This search targets an in-plane stress of -3.30 GPa (within 0.50 GPa) for SiGe3 (P-4m2) by varying the biaxial strain in the (001) plane. All runs use vdW-DF-cx in VASP. Only the settings -3, -1.5, +1.5 and +3 % could be computed, so the answer has to be chosen from among them.

I begin at +1.5 %, where I find 1.84 GPa. At this point my result was too high. It is known that more stretching needs more tensile stress, so the next setting I chose was -1.5 %, and it yielded -2.07 GPa. A linear estimate from the last two points gives about -2.4 %. I therefore run at -3 %, the nearest available setting, and get -4.38 GPa. I could not find a setting that reaches -3.30 GPa within the tolerance. The neighbouring settings -3 % and -1.5 % bracket the target, yet both miss it. I report -3 % as the closest, at -4.38 GPa, and a straight line between the two results crosses the target at roughly -2.3 %.